# Target minimum direct gap for Sr2MgWO6 (I4/m), varying the biaxial strain in the (001) plane

The question is at which biaxial strain in the (001) plane the minimum direct gap of Sr2MgWO6 (I4/m) comes to 3.135 eV, within 0.009 eV. It is settled by revPBE+SOC calculations run in the unnamed plane-wave code. Possible settings: -3, -2, -1 and 0 % only.

Run one is at 0 % and gives 3.028 eV. Since the first run was at the end of the range and already came out too low, the search can move in one direction only. −1 % gives 3.072 eV. The last two runs give a linear estimate of about −2.4 %. Nearest available: −2 %, with 3.131 eV. The search ends with this run, as the result lies within the tolerance.